## Crystals of the WC type: selection by linear thermal expansion coefficient at 300 K

Calculations with PBEsol in Quantum ESPRESSO 7.5 are made for one candidate at a time to find which of 8 crystals of the WC type has a linear thermal expansion coefficient at 300 K of 7.7 ×10⁻⁶/K to within 0.1 ×10⁻⁶/K. Table of shear moduli for all candidates, taken from earlier calculations:

<table>
<tr><th>candidate</th><th>shear modulus (GPa)</th></tr>
<tr><td>TiSe</td><td>91</td></tr>
<tr><td>MoP</td><td>147</td></tr>
<tr><td>HfSe</td><td>85</td></tr>
<tr><td>ZrSe</td><td>80</td></tr>
<tr><td>WC</td><td>297</td></tr>
<tr><td>NbP</td><td>120</td></tr>
<tr><td>NbC</td><td>106</td></tr>
<tr><td>ZrTe</td><td>62</td></tr>
</table>

Earlier results for crystals of the WC type show that those with a higher shear modulus mostly have a smaller linear thermal expansion coefficient at 300 K. This guides the choice of candidates. First candidate: NbP. Calculated linear thermal expansion coefficient at 300 K: 5.2 ×10⁻⁶/K. Too low. Moving to a lower shear modulus, ZrTe (62 GPa) is calculated and yields 8.2 ×10⁻⁶/K. Fitting a straight line to the last two results gives a shear modulus near 72 GPa. ZrSe, with 80 GPa, is closest among those left and returns 7.7 ×10⁻⁶/K. The search ends here with this crystal. Total: three runs.